## Search over shear strain between [11-20] and [0001] for a target mean nearest-neighbour distance in TaNbAsP (P3m1)

This search looks for the shear strain between [11-20] and [0001] that brings the mean nearest-neighbour distance of TaNbAsP (P3m1) to 2.5571 Å within 0.0030 Å. All runs use PBE in VASP. Runs are possible at 0, +1.2, +2.4 and +3.6 % only, so the answer has to be one of these settings.

The search begins at 0 %, with a result of 2.5648 Å. Starting at the edge of the range produced a result that was too high. The search therefore continues on the one remaining side with +2.4 %, for which the calculation gives 2.5395 Å.

Linear estimation from the last two runs gives about +0.7 %. At +1.2 %, the closest setting available, the result is 2.5520 Å. None of the settings meets the tolerance. The results for 0 % and +1.2 %, which are neighbours, lie on either side of 2.5571 Å. Closest is +1.2 % with 2.5520 Å, and linear interpolation between the two places the target near +0.7 %.